We want to find the strain along [001] under uniaxial stress at which Ba2HfO4 (I4/mmm) has a minimum direct gap of 3.54 eV, within 0.01 eV. The runs are done with PBE, using SIESTA. We should keep in mind that runs can only be made at the following settings: -3, -2, -1 and 0 %.

We begin at -1 % and obtain 3.60 eV.

The result lies above the target, and one run alone does not tell us the direction. At -2 % we get 3.54 eV. The result is close enough to the target of 3.54 eV, and no further runs are needed.